At which thickness of a film with (11-20) faces does the electron affinity of Zn2Cd2Te3Se (R3m) come to 3.934 eV, within 0.030 eV? We answer this with PBE calculations in VASP. The settings we can compute are limited to 4.4, 6.7, 8.9 and 11.1 Å.

We start at 11.1 Å, which gives 4.050 eV.

A first run at the outermost setting gave a value that was too high. The only way to go from there is toward the other end, so we tried 8.9 Å next and got 3.947 eV.

With that, the result is within the tolerance and the search is done.